# Finding the strain along [11-20] under uniaxial stress that gives YHSe (P-6m2) a wanted density

For YHSe (P-6m2), we look for the strain along [11-20] under uniaxial stress that brings the density to 6.175 g/cm³, within 0.009 g/cm³. Each setting is calculated with PET-OMAD-S+D3(BJ), using UPET. Possible runs are restricted to the settings -2.4, -1.2, 0, +1.2 and +2.4 %.

The first run, at 0 %, gives 6.075 g/cm³.

The value so far is too low. Since stretching a crystal usually lowers its density, the next setting should lie on the side that corrects this, so the next run uses −2.4 %. It gives 6.171 g/cm³. Since this lies within the tolerance, the setting is accepted and the search ends.